At which share of In replaced by Ga does the mean nearest-neighbour distance of ZnIn2Te4 (I-4) come to 2.6918 Å, within 0.0030 Å? We settle this by calculations with PET-MAD-S 1.6 in UPET. Calculations are available only at the following settings: 0, 25, 50, 75 and 100 %.

We begin at 75 % and obtain 2.6579 Å. That falls short of the target. To learn which direction helps, we make a second run at 100 %, which gives 2.6439 Å.

The last two runs, joined by a straight line, suggest about 14 %. We therefore try 25 %, the nearest available setting, which gives 2.6903 Å. With that, the target is met within the tolerance, and the search ends.